One candidate at a time, PBE calculations in VASP give the electron affinity of 11 films with (110) faces, until one reaches 2.25 eV within 0.10 eV. The table lists the band gap of the candidates, taken from earlier calculations.

| candidate | crystal structure | film | band gap (eV) |
|---|---|---|---|
| MgO(110) | rock salt | 10.5 Å | 2.027 |
| GaCuTe2(110) | I-42d | 8.6 Å | 0.907 |
| Pb5Se3S2(110) | C2/m | 12.3 Å | 0.903 |
| SrCa2F6(110) | – | 10 Å, F at the surface | 6.442 |
| GaN(110) | zinc blende | 11.3 Å | 1.414 |
| Rb2BrCl(110) | P4/mmm | 5.8 Å | 3.881 |
| BN(110) | zinc blende | 6.4 Å | 2.208 |
| SiC(110) | zinc blende | 18.6 Å, H-capped | 1.603 |
| Sc2InN3(110) | I4/mmm | 4.6 Å | 0.864 |
| InAs(110) | zinc blende | 8.8 Å | 0.780 |
| MgSiN2(110) | I-42d | 6.5 Å | 2.285 |

For films with (110) faces, earlier results show that a larger band gap mostly goes with a smaller electron affinity, and the choice of candidates follows this.

The first candidate is InAs(110), with an electron affinity of 4.13 eV.

To lower the result, Rb2BrCl(110) is chosen for its larger band gap of 3.881 eV. It gives 1.54 eV.

Too low, so we move to a smaller band gap: MgSiN2(110), with 2.285 eV, gives 2.92 eV.

Of the values computed in three runs, the one for MgSiN2(110) (2.92 eV) came closest. By those results and the search rule, the wanted crystal should have a band gap between 2.285 eV and 3.881 eV. No untried candidate falls there, so the search ends without a result.